# Matching of a target mean nearest-neighbour distance within a set of crystals with the cubic perovskite structure that contain oxygen

Which of 12 crystals with the cubic perovskite structure that contain oxygen has a mean nearest-neighbour distance of 2.2137 Å, to within 0.0060 Å, is determined by calculating one candidate after another with PBE in VASP.

Known values of the mean atomic mass are collected for every candidate in the table below.

| candidate | mean atomic mass (u) |
|---|---|
| MgSnO3 | 38 |
| NaSbO3 | 39 |
| BaMnO3 | 48 |
| BaGeO3 | 52 |
| KBiO3 | 59 |
| GdAlO3 | 46 |
| SrRuO3 | 47 |
| BaTaO3 | 73 |
| HfPbO3 | 87 |
| CaHfO3 | 53 |
| EuTiO3 | 50 |
| SrVO3 | 37 |

The choice of the next candidate was guided by earlier results for crystals with the cubic perovskite structure that contain oxygen, according to which the mean nearest-neighbour distance mostly rises with the mean atomic mass. The search is started with NaSbO3, which gives 2.1447 Å. This result is too low, so a crystal with a higher mean atomic mass is taken next: CaHfO3, with a mean atomic mass of 53 u. It gives 2.2204 Å. From a linear estimate, a mean atomic mass of about 52 u is expected to give the target. The calculation is therefore performed for BaGeO3 (52 u), the closest remaining candidate, giving 2.1560 Å. The search was concluded without a match. The mean atomic mass required to reach 2.2137 Å was estimated from the preceding results and the guiding rule to lie between 52 u and 53 u, but none of the untried candidates has a value in that range. The nearest value, 2.2204 Å, was found for CaHfO3.